To find which of 10 crystals of space group P3m1 has a minimum direct gap of 1.19 eV within 0.07 eV, I calculated the minimum direct gap for one candidate at a time with revPBE in GPAW 26.7.0. Previous calculations have already provided the volume per atom of all candidates, as shown here:

```
candidate  volume per atom (Å³)
LaYO3                      15.5
InAlN2                     13.4
Pb2TeSe                    42.5
CaBe2CS                    13.3
BaAlSiH                    21.8
SiGe2                      23.1
MgZnO2                     12.6
Ga3AlAs4                   24.3
Zn2TeSe                    27.2
ScInN2                     15.5
```

Looking at earlier results for crystals of space group P3m1, the ones with a larger volume per atom mostly show a smaller minimum direct gap, so the volume per atom serves as a guide in the choice.

The calculation for CaBe2CS, the first candidate, gives 2.21 eV. The result is above the target, so I moved to a crystal with a larger volume per atom, namely BaAlSiH (21.8 Å³). That gives 1.19 eV. So this crystal is the one, found after two runs.